The task is to find, among 14 crystals of space group Pmm2 that contain oxygen, a crystal whose minimum direct gap lies within 0.10 eV of 1.48 eV. Candidates are calculated one after the other with r2SCAN in the unnamed plane-wave code.

The following table lists the formation energy of each candidate, taken from earlier calculations.

```
candidate,formation energy (eV/atom)
HfPbBi2O6,-1.787
HfSnPb2O6,-2.164
Zn3CdO4,-1.494
RbScSeO,-2.135
BaSrTiPbO6,-2.644
BaSrTiSnO6,-2.943
SrCaHf2O6,-3.567
ZrTiGe2O6,-2.345
Ba2SrTi3O9,-3.424
CaZr2PbO6,-3.088
TiSnPb2O6,-2.053
ZrSnPb2O6,-2.138
SrZr2PbO6,-3.132
Ba2ZrTiO6,-3.497
```

Since earlier results for crystals of space group Pmm2 that contain oxygen show that those with a higher formation energy mostly have a smaller minimum direct gap, the formation energy of each candidate offered a guide to where its minimum direct gap would lie. The first result is that of HfSnPb2O6: 3.08 eV. The result is too high. Turning to a higher formation energy, the next candidate is Zn3CdO4 (-1.494 eV/atom), which gives 0.68 eV. The last two results, joined by a straight line, point to a formation energy of about -1.717 eV/atom. Running HfPbBi2O6 (-1.787 eV/atom), the nearest remaining, gives 1.50 eV. The crystal therefore meets the condition, and no further candidates need to be checked.